Films with (110) faces: locating a crystal by its electron affinity

Which of these 10 films with (110) faces reaches an electron affinity of 4.265 eV, to within 0.100 eV? Candidates were calculated one by one, PBEsol in SIESTA 5.4.2. Before these calculations, all crystal structures were relaxed with r2SCAN. Earlier calculations give the following band gaps for the candidates:

```
candidate       crystal structure              film  band gap (eV)
LaSO(110)                    Cmce            13.4 Å          1.730
Cs2PtH3F3(110)               Fmm2             9.3 Å          2.352
WSnO4(110)                 I4_1md             4.8 Å          3.420
AlGa2As3(110)              Cmc2_1            11.8 Å          1.356
K2NaAlF6(110)               Fm-3m             8.6 Å          5.656
SnC(110)              zinc blende   5.3 Å, H-capped          2.289
InAgSe2(110)                I-42d             8.8 Å          1.191
ZrSiO4(110)              I4_1/amd             9.4 Å          4.072
Cd3TeSe2(110)              Cmc2_1            13.0 Å          1.309
SiC(110)              zinc blende  12.3 Å, H-capped          1.693
```

In films with (110) faces, the band gap and electron affinity have mostly moved in opposite directions in earlier results: a larger band gap, a smaller electron affinity. That is used to pick the next candidate.

ZrSiO4(110) first: 3.651 eV. Below target, so the next candidate has a smaller band gap: WSnO4(110) at 3.420 eV. It gives 2.752 eV. WSnO4(110) goes the wrong way relative to the trend. Band gap alone does not decide the outcome. Since the value is too low, a smaller band gap is needed. Cd3TeSe2(110), with 1.309 eV, gives 4.323 eV. This crystal meets the target within the tolerance. Total: three runs.